Screening crystals that contain caesium for a target band gap

Sequential PBE0@PBE calculations in GPAW are used to identify, among 10 crystals that contain caesium, a crystal with a band gap of 7.9 eV within 0.2 eV. Geometries were taken from a preceding PBE relaxation.

Known values of mean atomic mass for all candidates are as follows.

| candidate | mean atomic mass (u) |
|---|---|
| CsRb2KI2Br2 (I-4m2) | 94.57 |
| CsRb3I2Br2 (I4/mmm) | 100.37 |
| Cs2RbF3 (I4/mmm) | 68.05 |
| Cs4HBr2F (Cmmm) | 88.93 |
| Cs4Te5Se (Cm) | 124.86 |
| CsRbCl2O6 (R3m) | 38.53 |
| Cs2BrCl (P4mm) | 95.29 |
| CsRbMg2Cl6 (P-6m2) | 47.97 |
| CsLiMoO4 (F-43m) | 42.83 |
| CsPbI3 (Pnma) | 144.16 |

The selection is guided by earlier results for crystals that contain caesium: in these, the band gap mostly falls as the mean atomic mass rises.

1. The first candidate, CsLiMoO4, gives a band gap of 6.8 eV.
2. The value falls short of the target. CsRbCl2O6, whose mean atomic mass is lower at 38.53 u, is calculated next. It gives 7.8 eV.

This crystal is therefore identified as the one sought, and no further candidates are examined.